### Searching point defects in crystals that contain hydrogen for a target defect formation energy

The task is to find, among 12 point defects in crystals that contain hydrogen, the one with a defect formation energy of 1.14 eV within 0.20 eV. Calculations with PBE in GPAW treat the candidates one by one. Earlier calculations give the outward shift of the neighbours of each candidate, as the following table lists.

```json
[
  {"candidate": "CsH", "crystal structure": "CsCl type", "defect": "H vacancy, cell of 31 atoms", "mean outward shift of neighbours (Å)": 0.059},
  {"candidate": "CsHF2", "crystal structure": "I4/mcm", "defect": "Cs vacancy, cell of 31 atoms", "mean outward shift of neighbours (Å)": 0.194},
  {"candidate": "LuH2", "crystal structure": "fluorite", "defect": "H vacancy, cell of 23 atoms", "mean outward shift of neighbours (Å)": -0.008},
  {"candidate": "CaCdH4O4", "crystal structure": "–", "defect": "H vacancy (site 2 of 2), sheet, cell of 19 atoms", "mean outward shift of neighbours (Å)": 0.107},
  {"candidate": "BaSrH4", "crystal structure": "P4/mmm", "defect": "H vacancy, cell of 23 atoms", "mean outward shift of neighbours (Å)": -0.062},
  {"candidate": "NaTeH6O6F", "crystal structure": "R3", "defect": "H vacancy (site 1 of 2), cell of 29 atoms", "mean outward shift of neighbours (Å)": 0.177},
  {"candidate": "LiH", "crystal structure": "rock salt", "defect": "H vacancy, cell of 53 atoms", "mean outward shift of neighbours (Å)": 0.049},
  {"candidate": "LiMgH3", "crystal structure": "R3c", "defect": "Li-on-Mg antisite, cell of 70 atoms", "mean outward shift of neighbours (Å)": 0.013},
  {"candidate": "K2PtH6", "crystal structure": "Fm-3m", "defect": "K vacancy, cell of 35 atoms", "mean outward shift of neighbours (Å)": 0.105},
  {"candidate": "NbH2", "crystal structure": "fluorite", "defect": "Nb vacancy, cell of 23 atoms", "mean outward shift of neighbours (Å)": -0.043},
  {"candidate": "Ba3CaH8", "crystal structure": "Pm-3m", "defect": "Ba vacancy, cell of 47 atoms", "mean outward shift of neighbours (Å)": 0.390},
  {"candidate": "SrGa2H2", "crystal structure": "P-3m1", "defect": "Ga vacancy, cell of 29 atoms", "mean outward shift of neighbours (Å)": 0.445}
]
```

In earlier results for point defects in crystals that contain hydrogen, the defect formation energy is mostly higher when the outward shift of the neighbours is larger. The candidates are chosen with this in mind. The first candidate is the H vacancy in LuH2. Its defect formation energy is 0.29 eV. Since the value lies below the target, the search picks the H vacancy in CsH, whose outward shift of the neighbours of 0.059 Å is larger. It gives 0.80 eV. By a linear estimate, the target corresponds to an outward shift of the neighbours of about 0.104 Å. Of the candidates left, the K vacancy in K2PtH6 with 0.105 Å comes closest and returns 4.54 eV. After three runs, the search stops with no crystal found. The results and the guiding rule give the wanted crystal an outward shift of the neighbours between 0.059 Å and 0.105 Å, yet none of the untried candidates lies there. The H vacancy in CsH comes closest, with 0.80 eV.